At what share of O replaced by Se is the volume per atom of ZnO (P4_2/mnm) equal to 14.85 Å³, within 0.60 Å³? We settle this with PBE calculations in SIESTA 5.4.2. In this set of calculations, runs are possible at 0, 25, 50, 75 and 100 % and nowhere in between.

The first run, at 100 %, gives 24.65 Å³.

We started at the edge of the range and landed too high. From here the search can only go one way, so we try 75 %. This gives 20.87 Å³.

From a linear estimate, the target should lie near 35 %. The closest setting available is 25 %, giving 15.00 Å³.

This lands close enough to 14.85 Å³, and we stop.